Finding a crystal with a given mean nearest-neighbour distance among crystals of four elements

Here we search 13 crystals of four elements for one whose mean nearest-neighbour distance comes to 2.51 Å within 0.03 Å. Calculations with PBE+D4 in VASP 6.6.1 are run for one candidate at a time.

Here are the candidates with their mean atomic mass, which is known in advance.

| candidate | structure | mean atomic mass (u) |
|---|---|---|
| CdHgTeS | P3m1 | 118.16 |
| AlGaIn2O6 | P-6m2 | 42.23 |
| LaAl2BiO6 | R32 | 49.78 |
| MgAlInO4 | R3m | 32.87 |
| ZnHgTeS | P3m1 | 106.41 |
| AlGaIn2S6 | P-6m2 | 51.87 |
| Ga3InAs2P2 | Fmm2 | 66.97 |
| LiAgBrCl | P3m1 | 57.54 |
| Ga3InTe2Se2 | P3m1 | 92.14 |
| AlGaSbAs | P3m1 | 73.35 |
| NaSr3SbO6 | R-3c | 45.78 |
| GaCuTeSe | P4/mmm | 84.96 |
| AlGaIn2Se6 | P-6m2 | 80.02 |

Among crystals of four elements, earlier results show that the mean nearest-neighbour distance is mostly larger when the mean atomic mass is higher. This guided which candidate we tried.

We begin the search with AlGaIn2S6 and obtain a mean nearest-neighbour distance of 2.43 Å.

This is too low, so we next take a crystal with a higher mean atomic mass: Ga3InAs2P2, whose mean atomic mass is 66.97 u. It gives 2.41 Å.

The result for Ga3InAs2P2 does not fit the rule of thumb, since it lies further from the target than before. More than the mean atomic mass must play a part, so we keep searching. Since we are below the target, we look for a higher mean atomic mass. For AlGaIn2Se6 it is 80.02 u, and the result is 2.57 Å.

If the result changes linearly with the mean atomic mass through the last two points, the target lies at about 75.13 u. We therefore take AlGaSbAs, whose mean atomic mass of 73.35 u is the closest left, and get 2.51 Å.

This crystal fulfils the target of 2.51 Å. It is the one we were looking for, found after four runs.